### Search over strain along [0001] under uniaxial stress for the minimum direct gap of CdS (wurtzite)

The question was at which strain along [0001] under uniaxial stress the minimum direct gap of CdS (wurtzite) reached 1.467 eV, within 0.005 eV. It was answered with SCAN calculations in GPAW. Runs were available for -2, -1, 0, +1 and +2 %, and only for these.

A first run was made at -2 %. It gave 1.577 eV. With the first run at the end of the range and its value too high, only one direction was left to search. The run at 0 % followed and returned 1.544 eV. Moving in the same direction, the next run was at +1 %, which gave 1.508 eV. From the last two runs, a linear estimate placed the target near +2.1 %. Since +2 % was the closest available setting, it was used, giving 1.468 eV. This lay close enough to 1.467 eV, and the search was ended after four runs.